For Bi3Sb3Te6SeS2 (single layer), the question was at which biaxial strain in its plane its band gap would equal 0.723 eV, within 0.010 eV. It was answered with PBEsol calculations run in GPAW. The settings open to the runs were limited to -1.6, -0.8, 0, +0.8 and +1.6 %.

At 0 %, the first result was 0.806 eV. The result lay above the target, and a second point was needed to find the direction. At +0.8 % the value was 0.760 eV. The straight line through the two latest points met the target at about +1.44 %. At +1.6 %, the nearest available setting, the result was 0.717 eV. Since this lay within the tolerance, the search was complete.